Task: find which of 12 films that contain oxygen has an electron affinity of 2.933 eV, within 0.100 eV. Electron affinity calculated one candidate at a time with LDA in SIESTA. Structures relaxed beforehand with PBEsol.

From earlier calculations, band gap is already available for each candidate:

```
candidate        crystal structure    film  band gap (eV)
TaNO(100)                     C2/m   6.2 Å          2.254
Li3SbO4(100)                I4/mmm   6.2 Å          1.376
GaInO3(0001)                   R-3   4.7 Å          1.391
MgAlGaO4(11-20)                R3m   6.3 Å          2.545
Mg5ZnO6(010)                  Cmmm  12.7 Å          2.717
AlGaO3(11-20)                  R3c   9.8 Å          2.206
Mg3Zn2O5(100)                 C2/m  17.3 Å          0.315
Y2Hf2O7(010)                  C2/m   4.7 Å          3.289
In2Si2O7(110)                 C2/m   5.2 Å          1.891
LiMnPO4(100)                   I-4   4.8 Å          1.936
ZrZnO3(11-20)                  R3c  10.6 Å          3.163
Sr2ScVO6(100)                 I4/m   8.3 Å          1.578
```

For films that contain oxygen, earlier results give a trend: where the band gap is larger, the electron affinity is mostly smaller. The choice of candidates follows this. First candidate: Mg5ZnO6(010). Electron affinity: 1.905 eV. This is too low, so the next candidate has a smaller band gap: LiMnPO4(100), with 1.936 eV. It gives 2.881 eV. LiMnPO4(100): 2.881 eV. Meets 2.933 eV. Done after two runs.